## Finding a crystal with a specified maximum zone-centre phonon frequency without LO shift among crystals that contain tin

The question is which of 10 crystals that contain tin has a maximum zone-centre phonon frequency without LO shift of 729 cm⁻¹, within 20 cm⁻¹. The maximum zone-centre phonon frequency without LO shift is calculated for one candidate at a time with PBEsol+D3 in SIESTA.

Values of mean nearest-neighbour distance known from earlier calculations are listed below for each candidate:

| candidate | mean nearest-neighbour distance (Å) |
|---|---|
| MgSn3O4 (I4mm) | 2.099 |
| SnO2 (rutile) | 2.079 |
| CdAu2SnS4 (I-42m) | 2.461 |
| ZnIn2SnO6 (R3) | 2.063 |
| SiSnC2 (R3m) | 1.956 |
| ZnSnSe2 (R3m) | 2.558 |
| Li2CdSnS4 (I-42m) | 2.389 |
| Cs2SnI6 (Fm-3m) | 3.136 |
| MgSn3O4 (Amm2) | 2.121 |
| SnS2 (CdI2 type) | 2.586 |

Among crystals that contain tin, maximum zone-centre phonon frequency without LO shift mostly falls as mean nearest-neighbour distance rises according to earlier results. This trend was used to pick the next candidate.

The search begins with SnS2. Its maximum zone-centre phonon frequency without LO shift comes out as 339 cm⁻¹.

Too low a value is obtained, so the search moves to a smaller mean nearest-neighbour distance. SiSnC2, at 1.956 Å, gives 822 cm⁻¹.

From a straight line through the two most recent results, a mean nearest-neighbour distance of about 2.077 Å is expected to meet the target. SnO2, with 2.079 Å, is nearest among those left and yields 732 cm⁻¹.

This crystal meets the tolerance and is the one that was looked for.